Which of 14 crystals that contain aluminium has a band gap of 0.9 eV, within 0.1 eV? We compute the band gap one candidate at a time with r2SCAN in VASP. Earlier calculations give the mean nearest-neighbour distance of each candidate:

```
candidate,mean nearest-neighbour distance (Å)
ScAlInN3 (Imm2),2.13
HfAl3 (Cu3Au type),2.87
Al2InSb2As (Cm),2.57
Sc3AlInN5 (Cmcm),2.15
YScAlInN4 (Pm),2.10
AlIn4P5 (R3m),2.49
AlAgTeSe (I2_12_12_1),2.54
ScAlN2 (P4/nmm),2.01
Al2O3 (Cmc2_1),1.72
NbAl2Ru (I-4m2),2.77
AlCuRu (half-Heusler),2.44
AlGa3Sb4 (Pmm2),2.66
Sc2AlN3 (I4/mmm),2.09
Al2TeS (Fmmm),2.57
```

Earlier results show that, for crystals that contain aluminium, the band gap is mostly smaller when the mean nearest-neighbour distance is larger. This guides which candidate comes next.

We start with HfAl3, which gives 0.0 eV. Too low. Next is Al2InSb2As, with the smaller mean nearest-neighbour distance of 2.57 Å, giving 1.0 eV. The target, 0.9 eV, is met within tolerance, so the search ends with this crystal after two runs.